Among 10 crystals of space group I4mm, which one has a Young's modulus of 196 GPa, within 9 GPa? PET-OMat-S calculations in UPET are run for one candidate at a time.

Earlier calculations give the volume per atom of each candidate:

<table>
<tr><th>candidate</th><th>volume per atom (Å³)</th></tr>
<tr><td>CoNi2Pd2</td><td>12.727</td></tr>
<tr><td>Li4Fe4SbAsP2</td><td>14.733</td></tr>
<tr><td>Pt3W4</td><td>15.857</td></tr>
<tr><td>ZrHfTiN3</td><td>11.286</td></tr>
<tr><td>MgRhGe3</td><td>18.729</td></tr>
<tr><td>VW2Si3Ge3</td><td>14.295</td></tr>
<tr><td>Ni6SbSe2</td><td>14.173</td></tr>
<tr><td>Fe2NiPt2</td><td>13.279</td></tr>
<tr><td>Ni6SiTe2</td><td>14.374</td></tr>
<tr><td>YSc3In3N7</td><td>12.684</td></tr>
</table>

For crystals of space group I4mm, earlier results indicate that the Young's modulus is mostly lower where the volume per atom is larger. The search uses this to decide which candidate to try.

1. Run 1 is Fe2NiPt2. Its Young's modulus comes out as 125 GPa.
2. Too low. Next is a crystal with a smaller volume per atom, YSc3In3N7 at 12.684 Å³. Result: 269 GPa.
3. A straight line through the last two points meets the target near a volume per atom of 12.986 Å³. Among those left, CoNi2Pd2 is nearest with 12.727 Å³. Its result is 197 GPa.

This crystal meets the target. Done.